# A search for a target mean nearest-neighbour distance of Ba2ScTaO6 (P4/mmm) by adjusting the biaxial strain in the (001) plane

For Ba2ScTaO6 (P4/mmm), the biaxial strain in the (001) plane is varied until the mean nearest-neighbour distance reaches 2.1366 Å within 0.0020 Å, with each run calculated by r2SCAN in the unnamed code. At settings other than -3.6, -2.4, -1.2 and 0 %, no runs could be done.

The first run, at -2.4 %, gives 2.1475 Å.

Up to this point the value was too high. It is known that stretching a crystal usually moves its atoms apart, so the search moved to -3.6 % and obtained 2.1371 Å.

The result lies close enough to 2.1366 Å to count as a match, and the search stopped here.